# Adjusting biaxial strain in the (0001) plane to reach a target band gap in WMoSe2S2 (P3m1)

At which biaxial strain in the (0001) plane does WMoSe2S2 (P3m1) have a band gap of 0.94 eV, to within 0.01 eV? Calculations with TASK in GPAW are used to answer this. These results rest on structures relaxed earlier with PBE+D3(BJ). The available settings are -2.4, -1.2, 0, +1.2 and +2.4 %, and runs at settings in between are not possible.

Starting at +2.4 %, the calculation gives 0.54 eV. Too low at the extreme setting means the remaining settings are all on one side. The next run uses +1.2 % and returns 0.75 eV. Next, 0 % is chosen as the setting nearest to +0.1 %, where a straight line through the last two runs meets the target. It gives 0.91 eV. Since the value moved the right way but fell short, -2.4 % is tried next, with a result of 0.98 eV. Using a straight line through the two latest results gives about -1.0 %, and the run at -1.2 %, the nearest setting, gives 0.94 eV. This lies within the tolerance, so the search ends here.